Among 9 crystals that contain platinum, a crystal with an elastic constant C44 of 41.6 GPa within 2.0 GPa is sought. The elastic constant C44 is obtained for one candidate after another from SevenNet-l3i5 calculations in SevenNet 0.13.0.

The candidates and their volume per atom, as obtained in earlier calculations, are listed in the table below.

| candidate | structure | volume per atom (Å³) |
|---|---|---|
| Al3NiPtRh | P4mm | 13.540 |
| PtSe | rock salt | 18.666 |
| Fe2Pd3Pt3 | P4mm | 14.881 |
| MnPtSb | half-Heusler | 20.178 |
| Co2PdPt | P4mm | 13.589 |
| Co2Pt3Si10 | I4/mmm | 14.698 |
| Al3NiPt | P3m1 | 15.029 |
| CoNiPt | P3m1 | 13.041 |
| CuPtSb | half-Heusler | 19.037 |

Within crystals that contain platinum, earlier results show a lower elastic constant C44 for most of those with a larger volume per atom. This serves as a guide in choosing among the candidates.

For Fe2Pd3Pt3, the first candidate, the calculated elastic constant C44 is 80.3 GPa.

To lower the result, the next crystal has a larger volume per atom: PtSe, at 18.666 Å³. Its calculation gives 20.6 GPa.

To raise the result, the next crystal has a smaller volume per atom: Al3NiPt, at 15.029 Å³. Its calculation gives 42.9 GPa.

The crystal sought has thus been found after three runs.